For MgCd2HgS4 (I-42m), we search for the biaxial strain in the (001) plane that brings the strain normal to the plane to 1.1 % within 0.1 %. Each run is a PBEsol calculation in the unnamed code. Only the settings -1, -0.5, +0.5 and +1 % can be computed, and the search is restricted to these values.

The first run, at +1 %, gives −1.5 %. The result so far is too low, and a crystal that is stretched in a plane usually gets thinner across it. On that basis the search continues with −0.5 %, which returns 0.7 %. A straight line through the last two runs reaches the target at about −0.77 %. The nearest available setting is −1 %, which gives 1.4 %. No setting reaches the target of 1.1 % within the tolerance. The neighbouring settings −1 % and −0.5 % give results on either side of it, but neither is close enough. The closest is −1 %, with 1.4 %. A straight line between the two results reaches the target at about −0.79 %.